## Tuning the band gap of AlBiO3 (R3m) by share of Bi replaced by As

Runs with PBE0@PBE in GPAW search for the share of Bi replaced by As that brings the band gap of AlBiO3 (R3m) to 4.9 eV, within 0.1 eV. Before these calculations, all structures had been relaxed with PBE. At 0, 25, 50, 75 and 100 % a run is possible, and at no other setting.

The first run, at 100 %, gives 6.2 eV. Already at an end of the range, the first run gave a value that is too high. That leaves settings on one side only. Next is 50 %, which gives 5.3 eV. By a linear estimate, the target lies near 28 %. The next run uses the nearest setting, 25 %, and returns 4.9 eV. Close enough to 4.9 eV. The search stops after three runs.